This search aimed to find, among 11 single layers, one whose electron affinity came within 0.20 eV of 4.75 eV. Each candidate was calculated in turn with revPBE+D3(BJ) using CP2K 2026.2. Relaxation of the crystal structures had been carried out beforehand with PBE+D3(BJ). For each candidate, the band gap from earlier calculations is collected in the table below.

| candidate | band gap (eV) |
|---|---|
| Sb2S2O | 0.325 |
| GeSnSe4 | 0.288 |
| BaSnF4 | 4.358 |
| SrH4O3 | 5.052 |
| BiSb3Te4Se2 | 0.780 |
| HgSO4 | 2.287 |
| In6Te2Se3S | 1.625 |
| BiSb3Te6 | 0.838 |
| GeAsSe | 1.934 |
| BiSbSe3 | 0.892 |
| Sb2S3 | 1.350 |

Earlier results for single layers showed that those with a larger band gap mostly had a smaller electron affinity, and this guided the choice of candidates.

The search began with GeSnSe4, which gave 5.51 eV. As the result lay above the target, BiSbSe3 was taken next for its larger band gap of 0.892 eV, and it gave 4.69 eV. The search therefore ended with this crystal, which came within the tolerance of the target.